Among 16 crystals of space group Cm, the one with a formation energy of -0.99 eV/atom, within 0.09 eV/atom, is sought. The formation energy is calculated for one candidate at a time with AM05 in SIESTA.

For each candidate, the mean nearest-neighbour distance has been obtained in earlier calculations. These values are collected in the table below.

| candidate | mean nearest-neighbour distance (Å) |
|---|---|
| HfNb2GeO8 | 1.9430 |
| GaIn5Sb6 | 2.7856 |
| Na4SiGeO6 | 1.8968 |
| MgZrS3 | 2.4827 |
| Ga5AsP4 | 2.3782 |
| Al2In3BP6 | 2.2963 |
| MnHgS2 | 2.4007 |
| TaNb2CN2 | 2.2153 |
| MgCd4HgSeS5 | 2.5244 |
| Bi3Sb | 3.0377 |
| TiWN | 2.0657 |
| Cd3TeSeS | 2.6146 |
| Zn2HgO3 | 2.0064 |
| Cu6Te5Se | 2.5212 |
| YZrHfTi | 2.9952 |
| MgCd2HgSe4 | 2.6360 |

For crystals of space group Cm, a larger mean nearest-neighbour distance has been found in earlier results to go mostly with a higher formation energy, and the selection was guided accordingly.

1. The first candidate is MgCd4HgSeS5, for which a formation energy of -0.67 eV/atom is obtained.
2. A crystal with a smaller mean nearest-neighbour distance is required because the result lies above the target. Ga5AsP4, with a mean nearest-neighbour distance of 2.3782 Å, is calculated next and gives -0.39 eV/atom.
3. Contrary to the expected trend, the value for Ga5AsP4 lies further from the target. This shows that the mean nearest-neighbour distance is not the only relevant factor, and further candidates are calculated. As the value exceeds the target, a candidate with a smaller mean nearest-neighbour distance is chosen, namely TiWN (2.0657 Å), which yields -1.06 eV/atom.

The search ends with TiWN, for which -1.06 eV/atom is obtained, meeting the target of -0.99 eV/atom.